I looked for the biaxial strain in the (0001) plane that gives Al2AsP (R3m) an in-plane stress of 2.41 GPa, allowing 0.50 GPa either way. The calculations use PBEsol in VASP. The available runs cover -3, -1.5, +1.5 and +3 % and nothing in between.

I start at +3 % and get 4.71 GPa.

With the value too high, I used what is known from physics: more stretching needs more tensile stress. That pointed me to −1.5 %, and the run gave −2.69 GPa.

A straight line through the last two runs reaches the target at about +1.6 %. The nearest setting available is +1.5 %, which gives 2.47 GPa.

This result meets the target within the tolerance, and three runs were enough.